# Volume per atom of SnO2 (rutile) as a function of biaxial strain in the (001) plane

We search for the biaxial strain in the (001) plane that brings the volume per atom of SnO2 (rutile) to 12.79 Å³ ± 0.03 Å³, using PBE in the unnamed code. The accessible settings are limited to -1.6, -0.8, 0, +0.8 and +1.6 %.

Starting from +0.8 % gives 12.71 Å³.

Because stretching a crystal usually gives it more volume, a value that is too low points to +1.6 % as the next setting. That run gives 12.85 Å³.

The search ends without a match. The results at +0.8 % and +1.6 %, which are neighbours among the available settings, bracket 12.79 Å³, yet both fall outside the tolerance. +1.6 % comes closest, at 12.85 Å³. Linear interpolation puts the target near +1.26 %.